Goal: find the biaxial strain in the (001) plane at which BaAg2Se2 (I4/mmm) has a volume per atom of 25.100 Å³, give or take 0.060 Å³. Method: PBE in VASP 6.6.1. The runs are limited to the following settings: -2, -1, 0, +1 and +2 %.

The first calculation, at 0 %, gives 25.390 Å³. Stretching a crystal usually gives it more volume. Given that the value is too high, -1 % is the sensible next setting, and it gives 25.099 Å³. That meets the target of 25.100 Å³ within the tolerance. The search is finished.